The question was at which share of Se replaced by S MgSe (wurtzite) would have a band gap of 5.574 eV, to within 0.070 eV. Calculations with GLLB-SC in GPAW were used to answer it. The crystal structures used here had been relaxed beforehand with PBEsol. We were able to run the calculations at 0, 33.3, 50, 83.3 and 100 % and at no other settings.

The search began at 100 %, with a result of 6.303 eV. Since the first run had been at the end of the available settings and its value was too high, the remaining candidates all lay on one side. Running 83.3 % next gave 6.027 eV. A linear estimate from the last two runs put the target at about 56 %. The closest setting available was 50 %, and the run there gave 5.552 eV. As this was close enough to 5.574 eV, the search was finished.